This search looks among 10 sheets that contain oxygen for one with an electron affinity of 3.199 eV, within 0.100 eV. Candidates are calculated one by one with HSE06@PBE in GPAW. The crystal structures were relaxed beforehand with another method, PBE.

Earlier calculations report the band gap for all candidates. The values are collected in the following table.

```
candidate	band gap (eV)
MoO3	3.52
CaZnH4O4	4.68
GeSnO2	3.56
PtO2	3.18
Hg2WO4	4.01
GeO	3.67
TeO2	3.70
ZnSnO2	3.36
Hg2MoO4	3.53
ZnH2O2	4.26
```

Earlier results for sheets that contain oxygen show a trend. Those with a larger band gap mostly have a smaller electron affinity. We use this to guide the choice. For ZnH2O2, the first candidate, the calculated electron affinity is 1.389 eV. The value falls short of the target. TeO2, whose band gap is smaller at 3.70 eV, is calculated next. It gives 3.141 eV. The result is close enough to the target of 3.199 eV. This crystal is the answer, found after two runs.